This search looks for the biaxial strain in the (0001) plane that brings the Fermi velocity of AuPd (R-3m) to 5.400 ×10⁵ m/s within 0.010 ×10⁵ m/s, using Quantum ESPRESSO 7.5 with PW91. Before these calculations, the crystal structures had been relaxed with PBEsol. The settings available for a run are -0.5, 0, +0.5 and +1 %, and nothing in between.

At 0 %, the first calculation comes out at 5.300 ×10⁵ m/s.
That is too low, and one run does not tell us which way to go, so we try +0.5 % next. It gives 5.204 ×10⁵ m/s.
From the last two runs, a linear estimate lands at about -0.52 %. The closest setting we have is -0.5 %. There the value is 5.405 ×10⁵ m/s.
The result falls within the tolerance, which completes the search.

Every run so far appears in the table below, in the order in which it was made.

```
strain (%)  mean Fermi velocity (×10⁵ m/s)
0                                    5.300
0.5                                  5.204
-0.5                                 5.405
```